# Finding the pressure at which Mg5ZnO6 (Cmmm) reaches a wanted minimum direct gap

This search targets a minimum direct gap of 3.8 eV (within 0.1 eV) for Mg5ZnO6 (Cmmm), varying the pressure. All runs use WC in FLEUR. Structural relaxation was done separately, with PBEsol. Runs can be performed at 0, 4, 8 and 12 GPa, but not at any intermediate setting.

At 8 GPa, the first result is 4.2 eV.

That is above the target. A second run, at 4 GPa, gives 4.0 eV and shows the direction.

Fitting a straight line to the last two runs gives about 0.0 GPa. Running at 0 GPa, the nearest setting, yields 3.8 eV.

The target is met at 0 GPa, with 3.8 eV, after three runs.